The shear strain between [1-100] and [0001] is sought at which the mean nearest-neighbour distance of Ni2SeS (P-6m2) reaches 2.34 Å, within 0.01 Å. This is answered by calculations with PET-MAD-S 1.6 in UPET 0.3.1. Calculations can be carried out at 0, +1.8, +3.6 and +5.4 %, and at no other settings.

The starting point is 0 %. There, 2.41 Å is found. Too high a value was returned by the first run. That run had been made at an extreme setting. For this reason the remaining candidates all lie on one side, and +1.8 % is taken next. The result is 2.38 Å. The last two runs are joined by a straight line. It meets the target at about +4.2 %. At +3.6 %, the nearest setting, 2.36 Å is found. A straight line through the last two results points to about +5.4 %. The closest available setting, +5.4 %, gives 2.34 Å. With this, the tolerance is met after four runs. No further runs are made.